TlBiSe2 (R-3m): volume per atom as a function of biaxial strain in the (0001) plane

The aim was to find the biaxial strain in the (0001) plane at which the volume per atom of TlBiSe2 (R-3m) reached 29.8 Å³, within 0.1 Å³. This was determined by calculations with PBEsol in CP2K. Runs were possible only at the following settings: -2.4, -1.2, 0, +1.2 and +2.4 %.

The search began at 0 %, where the result was 29.5 Å³. The current value was too low, and because stretching a crystal usually gives it more volume, the search turned to the side this implied. At +1.2 % the result was 29.8 Å³. The run at +1.2 % gave 29.8 Å³, which met the target of 29.8 Å³, so the search concluded after two runs.